Setting the Fermi velocity of AgMo (Cmmm) by adjusting the biaxial strain in the (001) plane

This search targets a Fermi velocity of 5.806 ×10⁵ m/s (within 0.010 ×10⁵ m/s) for AgMo (Cmmm) by varying the biaxial strain in the (001) plane. All runs use PBEsol in FLEUR. The settings available to me were -1.6, -0.8, 0, +0.8 and +1.6 %, and I have no results in between.

At 0 %, the first calculation yields 5.910 ×10⁵ m/s.

Since the result is too high and one run does not indicate the direction, I add a run at +0.8 %, which gives 5.839 ×10⁵ m/s.

Moving on in the same direction to +1.6 %, since the last step fell short, I find 5.770 ×10⁵ m/s.

No setting met the target. The target of 5.806 ×10⁵ m/s lies between the results for +0.8 % and +1.6 %, which are neighbouring settings, but neither result is within the tolerance. The closest is +0.8 %, with 5.839 ×10⁵ m/s. A linear interpolation between the two suggests the target would be reached at about +1.18 %.